Finding the share of Si replaced by Ge that gives Si (diamond) a desired longitudinal speed of sound

Suppose we need the longitudinal speed of sound of Si (diamond) to be 6.4 km/s, within 0.2 km/s. Calculations with PET-OMAD-S in UPET 0.3.1 tell us which share of Si replaced by Ge achieves this. Calculations are available only at the following settings: 0, 37.5, 62.5, 75 and 100 %.

The search opens with a run at 62.5 %, which gives 5.5 km/s.

This is too low, and from one run alone we cannot tell which way to go. A second run at 100 % gives 4.7 km/s.

From a linear estimate based on the last two runs, the target should be reached near 20 %. The closest setting we can use is 37.5 %, and it yields 6.3 km/s.

Since this agrees with 6.4 km/s within the tolerance, the search is complete after three runs.